The aim here is to find the biaxial strain in the (0001) plane at which Si3N4 (P31c) attains a minimum direct gap of 5.92 eV, to within 0.03 eV. The answer comes from calculations with r2SCAN, run in the unnamed plane-wave code. The geometries were not optimised in these calculations but taken from an earlier relaxation with PBEsol. Within this study, a crystal can be computed at -3.6, -2.4, -1.2 and 0 % only.

Starting at 0 % gives a value of 5.37 eV. Since the first run already used an extreme setting and its result came out too low, there was no choice about the direction of the next step. That step was -1.2 %, with a result of 5.61 eV.

On a linear estimate from the last two runs, the target lies near -2.7 %. The nearest setting on offer is -2.4 %, with a result of 5.82 eV. The step helped but fell short, so the setting is pushed on to -3.6 %, giving 5.92 eV. That is close enough to the target of 5.92 eV, so the search stops after four runs.